**A search of point defects in crystals that contain tin by change in volume per atom**

Among 10 point defects in crystals that contain tin, one with a change in volume per atom of 1.6 % is wanted. Results within 0.2 % count as a match. The change in volume per atom comes from HSEsol calculations in the unnamed plane-wave code, done for one candidate after another. Earlier calculations provide the distance to the site's neighbours of all candidates. These values are listed below.

| candidate | crystal structure | defect | mean distance to neighbours (Å) |
|---|---|---|---|
| ZnSnF6 | R-3 | Ga-doped, cell of 32 atoms | 1.89 |
| In3Au4Sn3 | P3m1 | Ag-doped, cell of 30 atoms | 2.83 |
| CoSn2 | I4/mcm | Fe-doped, cell of 24 atoms | 2.67 |
| Cu2AuPd6Sn3 | Pmmm | 25% Ga | 2.80 |
| Sn | diamond | 12.5% Fe | 2.65 |
| Ag2HgSnTe2Se2 | Fmm2 | Bi-doped, cell of 32 atoms | 2.90 |
| Ti5Sn3 | P6_3/mcm | Sb-doped, cell of 32 atoms | 2.87 |
| SnS2 | Fd-3m | Re-doped, cell of 24 atoms | 2.41 |
| Ga4SnSb2Te | I-42m | Se-doped, cell of 32 atoms | 2.59 |
| AuSn | NiAs type | 6.25% Si | 2.65 |

We use a trend to guide the search. For point defects in crystals that contain tin, earlier results link a larger distance to the site's neighbours to a larger change in volume per atom in most cases.

The search begins with Ag-doped In3Au4Sn3. Its change in volume per atom is 0.1 %.

The last result is below the target. So I looked for a larger distance to the site's neighbours. Bi-doped Ag2HgSnTe2Se2 has a distance to the site's neighbours of 2.90 Å and gives 1.5 %.

This crystal meets the target. No further candidates need to be checked.